## Search over pressure for a target minimum direct gap in MgCdHF3 (Cmcm)

For MgCdHF3 (Cmcm), the goal is a minimum direct gap of 4.96 eV within 0.03 eV, and the pressure that gives it is sought through PBEsol calculations in VASP 6.6.1. The available settings were limited to 0, 3, 6, 9 and 12 GPa.

A first run is made at 0 GPa and gives 4.48 eV. Starting at the edge of the range produced a result that was too low. The search therefore continues on the one remaining side with 3 GPa, for which the calculation gives 4.69 eV. The last two runs, joined by a straight line, point to about 6.9 GPa. The run is made at 6 GPa, the nearest available setting, with a result of 4.87 eV. Further along in the same direction, the run at 9 GPa gives 5.03 eV. No available setting reaches the target of 4.96 eV within the tolerance. It lies between the results for the neighbouring settings 6 GPa and 9 GPa, but neither comes close enough. The closest is 9 GPa, with 5.03 eV, and a straight line between the two results reaches 4.96 eV at about 7.7 GPa.

For reference, each run described above appears in the following table, in order of execution.

\begin{tabular}{lr}
\hline
pressure (GPa) & minimum direct gap (eV) \\
\hline
0 & 4.48 \\
3 & 4.69 \\
6 & 4.87 \\
9 & 5.03 \\
\hline
\end{tabular}